The question addressed here is at which biaxial strain in the (11-20) plane the strain normal to the plane of ScGaO3 (P6_3/mmc) reaches -1.99 %, within 0.20 %, and calculations with VASP 6.6.1 at the r2SCAN level are used to answer it. It should be kept in mind that the available settings are limited to -2.4, -1.2, +1.2 and +2.4 %.

Starting at +1.2 %, one obtains -1.08 %. The result so far was too high, and since a crystal that is stretched in a plane usually gets thinner across it, the next run used +2.4 %, which gave -2.06 %. With -2.06 % at +2.4 %, the target of -1.99 % is met after two runs.